## Adjustment of strain along [010] under uniaxial stress to reach a prescribed volume per atom for Nb8C3N5 (Amm2)

Sought is the strain along [010] under uniaxial stress at which Nb8C3N5 (Amm2) has a volume per atom of 11.271 Å³, within 0.007 Å³. Calculations with MACE-MPA-0 in MACE are used. Only 0, +0.75, +1.5 and +2.25 % are supported as settings for new runs.

Starting at 0 %, the result is 11.183 Å³.

It is known that stretching a crystal usually gives it more volume. With the current value too low, +1.5 % was therefore chosen next, and 11.269 Å³ was obtained. This result lies within the tolerance of the target value, so no further runs were made.